Finding a crystal with a target surface energy among films with (10-10) faces

Candidate by candidate, PET-OMAD-S calculations in UPET 0.3.1 test 13 films with (10-10) faces for a surface energy within 0.100 J/m² of 0.433 J/m². The following table collects the mean nearest-neighbour distance of each candidate, as known from earlier calculations.

```
candidate            crystal structure    film  mean nearest-neighbour distance (Å)
LiSbTe2(10-10)                   P-3m1   3.7 Å                                2.852
ZrTa2C3(10-10)                   P-3m1  11.0 Å                                2.128
VMoN2(10-10)                     P-3m1   9.6 Å                                2.023
MgO(10-10)                    wurtzite   8.6 Å                                1.923
Mo2C(10-10)                      P-31m  18.0 Å                                2.075
ZrAl2(10-10)                  P6_3/mmc  13.7 Å                                2.739
MoN(10-10)                    P6_3/mmc   7.4 Å                                2.099
YTaC2(10-10)                      R-3m   3.8 Å                                1.953
Zr3HfNb2C3N3(10-10)               P31m  14.3 Å                                2.172
AlAs(10-10)                   wurtzite  10.4 Å                                2.423
LiAg(10-10)                       R-3m   5.1 Å                                2.686
PtSb2(10-10)                     P-3m1   6.9 Å                                2.619
Hf2TiC3(10-10)                   P-3m1   8.3 Å                                2.123
```

Among films with (10-10) faces, a larger mean nearest-neighbour distance mostly goes with a lower surface energy, according to earlier results. The search uses this to pick its next candidate. For Zr3HfNb2C3N3(10-10), the first candidate, the calculation returns 2.988 J/m². That is too high, so we pick a crystal with a larger mean nearest-neighbour distance: LiSbTe2(10-10), with 2.852 Å. It gives 0.412 J/m². This is the crystal the search is after, found after two runs.